The question here is at which strain along [001] under uniaxial stress the mean nearest-neighbour distance of PdPtSi (half-Heusler) comes within 0.001 Å of 2.465 Å. I answered it with PET-MAD-S 1.6 calculations in UPET 0.3.1. Calculations are possible at -3, -1.5, 0, +1.5 and +3 % only, and at no other setting.

My first run was at 0 %, and the result is 2.462 Å. The current value is too low. From physics, stretching a crystal usually moves its atoms apart. The next setting is therefore +1.5 %, and there the value is 2.465 Å. That result lies close enough to the target of 2.465 Å, and the search stops after two runs.